Matching a target formation energy within crystals of four elements

This entry searches 10 crystals of four elements for one whose formation energy is −2.77 eV/atom to within 0.09 eV/atom. Candidates are calculated one after another with PBE, using CP2K.

The table below lists the mean nearest-neighbour distance for each candidate, taken from earlier calculations.

```
candidate    structure  mean nearest-neighbour distance (Å)
KLuSn2O6          Amm2                               2.1495
Sc2GeTe2Se2       Pmm2                               2.7564
ZrNbCN            P3m1                               2.2550
V2Mo2Si5Ge3       Amm2                               2.5998
CaTi2PbO6         Amm2                               1.9749
Y2PdPtBi2          R3m                               2.9132
NaTa2AgO6           R3                               2.0778
HfTi2NbN4         P2/m                               2.1622
CaSn2PbO6       P4/mmm                               2.2226
Cs2Cd3P2Se      P6/mmm                               3.0353
```

The choice is guided by earlier results for crystals of four elements, in which the mean nearest-neighbour distance and the formation energy mostly rise together.

First to be calculated is Sc2GeTe2Se2, which comes out at −1.03 eV/atom. As the result is too high, the search moves to a smaller mean nearest-neighbour distance and takes CaTi2PbO6 (1.9749 Å), which comes out at −2.73 eV/atom. With this the result falls inside the tolerance, which identifies the crystal that was looked for.